Calculations with CHGNet 0.3.0 in the chgnet package are used to determine the pressure at which Zr2HfTiO8 (Pmm2) has a volume per atom of 10.629 Å³, to within 0.030 Å³. Calculations are available only at the following settings: 0, 3, 6 and 12 GPa.

We begin at 0 GPa, where the calculation yields 10.793 Å³. The current value is too high, and the physics offers a clear guide here: pressure lowers the volume per atom. Following this, the search turns to 3 GPa, where the value is 10.647 Å³. This meets the target of 10.629 Å³ within the tolerance, which concludes the search after two runs.